This section determines the biaxial strain in the (0001) plane required for SiO2 (P3_221) to reach a band gap of 6.736 eV within 0.010 eV. All runs were performed in the unnamed code at the r2SCAN level. The runs are restricted to the settings -2, -1, 0, +1 and +2 %.

An initial calculation at 0 % resulted in 6.598 eV.

Being below the target, this value calls for a second run to show which way to go. At +2 %, 6.465 eV was obtained.

From a straight line through the last two points, the target is expected at approximately −2.1 %, so the nearest available setting, −2 %, was used next, giving 6.732 eV.

The required value of 6.736 eV is reproduced within the tolerance. No further settings were tried.